### Tuning the lattice parameter a of Na4B2O5 (C2/c) by share of Na replaced by Li

The task is to find the share of Na replaced by Li at which Na4B2O5 (C2/c) has a lattice parameter a of 10.49 Å, within 0.06 Å. The runs use PBE in VASP. The set of possible settings is fixed. It consists of 0, 12.5, 50 and 100 %.

Start at 50 %. Result: 9.93 Å. This is too low. One run does not show the direction. A second run at 100 % gives 9.47 Å. Wrong direction. So 12.5 %, on the other side, is next. Result: 10.50 Å. The target was 10.49 Å. This result is within the tolerance, so the search ends.